### Adjustment of pressure to meet a lattice parameter a specification for ScInN2 (R-3m)

The task is to locate the pressure at which ScInN2 (R-3m) reaches a lattice parameter a of 3.230 Å, with a tolerance of 0.002 Å. Calculations were done with PBEsol in SIESTA 5.4.2. Only the following settings can be checked: 0, 2, 4, 6 and 8 GPa.

Run 1 was made at 0 GPa and gave 3.261 Å. The value so far is too high. Since pressure usually shortens the lattice parameters, the next run moves to 2 GPa, which gives 3.251 Å. From the last two points, a linear estimate places the target at about 6.2 GPa. The run at 6 GPa, the closest setting, returns 3.231 Å. Since this is within tolerance, the search ends after three runs.